At which pressure does the lattice parameter c of MgZnGeSb2 (P-6m2) come to 16.6156 Å, within 0.0090 Å? This question is answered here with PBEsol calculations in VASP 6.6.1. Only the settings 0, 0.5, 1 and 1.5 GPa were available for the runs.

Starting at 1 GPa, the calculation returns 16.6764 Å.

Physics gives a clear hint here: pressure usually shortens the lattice parameters. With the value too high, the next setting to try was 1.5 GPa, and it produced 16.6174 Å. This value is sufficiently close to the target, and so no further runs were needed.